For 9 sheets that contain sulfur, the task is to find one whose ionisation energy equals 5.9 eV within 0.1 eV, by calculating the ionisation energy of single candidates in VASP with HSE06+D3(BJ). All structures were relaxed beforehand with PBE+D3(BJ), and these geometries were kept for the present calculations. The table below lists the band gap of the candidates, as determined in earlier calculations.

| candidate | form | band gap (eV) |
|---|---|---|
| Bi2S3 | parallel, S over a deeper S | 1.299 |
| Sb4Se3S3 | 2 layers | 1.480 |
| Bi2Se2S | turned 180°, Se over Bi | 1.009 |
| SnSeS | single layer | 1.653 |
| GaS | single layer | 3.360 |
| InS | single layer | 2.838 |
| Al2SeS | single layer | 2.873 |
| BiSbS3 | 2 layers | 1.068 |
| SnS2 | turned 180°, S over Sn | 2.284 |

In earlier results for sheets that contain sulfur, the band gap and the ionisation energy mostly rise together: a larger band gap goes with a higher ionisation energy. This trend is used in selecting the next candidate. A first calculation for BiSbS3 gave an ionisation energy of 6.1 eV. As the last result is too high, Bi2Se2S, with a smaller band gap (1.009 eV), was calculated next and gave 5.9 eV. With this result inside the tolerance, the search among the crystals was concluded after two runs.